Among 12 crystals of space group Cm, the search is for a crystal with a band gap of 0.50 eV, allowing 0.05 eV. Each candidate's band gap is computed in turn with PBE+D3(BJ) in GPAW. For each candidate, the mean nearest-neighbour distance is already known from previous calculations:

```
candidate	mean nearest-neighbour distance (Å)
AlCuI3Br	2.65
AsPN2F4	1.64
Ga4Te3Se3	2.63
Mg2ZnSi3N6	1.78
W3SeS5	2.42
ZrHf3Se7S	2.64
ZrHf2Te3Se3	2.73
AlGa2InS6	2.33
In6Te2SeS3	2.63
Al4Sb2AsP	2.47
VSn2Se3S3	2.52
Bi2Sb2P3I3	2.72
```

For crystals of space group Cm, earlier work suggests a general tendency: where the mean nearest-neighbour distance is larger, the band gap is mostly smaller. The search makes use of this.

Calculated first, W3SeS5 has a band gap of 0.88 eV. Since the value is too high, the next candidate should have a larger mean nearest-neighbour distance. VSn2Se3S3, with 2.52 Å, gives 0.00 eV. Linear estimation gives a mean nearest-neighbour distance of about 2.46 Å for the target. Among the candidates left, Al4Sb2AsP lies nearest at 2.47 Å, and its result is 0.50 eV. With this value close to 0.50 eV, the search has found its crystal after three runs.